The goal is to find the pressure at which the band gap of BaTiO3 (cubic perovskite) comes to 2.24 eV, give or take 0.01 eV. The tool for this is r2SCAN, run in VASP. The calculations could be run only at 0, 4, 8, 12 and 16 GPa.

The first run, at 0 GPa, gives 2.19 eV. The first run sat at one end of the range of settings, and its result came out too low. That leaves settings on one side only. The next run, at 8 GPa, gives 2.29 eV. A linear estimate from the last two runs puts the target near 4.0 GPa. We run at 4 GPa, the nearest setting. The result is 2.24 eV. This meets the target closely enough, and the search ends.